Using VASP 6.6.1 with PBE, several runs were made to find the pressure at which KNi2Se2 (I4/mmm) has a mean nearest-neighbour distance of 2.539 Å, allowing a difference of 0.003 Å. It should be kept in mind that runs are possible only at 0, 1.5, 3 and 4.5 GPa.

The value at 0 GPa, the first setting tried, is 2.590 Å. At this stage the value is too high. Since pressure usually brings the atoms closer together, the search moved to 3 GPa, and the calculation there gave 2.553 Å. A linear estimate from the last two runs gives about 4.1 GPa. The next run is therefore made at 4.5 GPa, the nearest available setting, and gives 2.539 Å. This result is close enough to the target of 2.539 Å, and the search stops after three runs.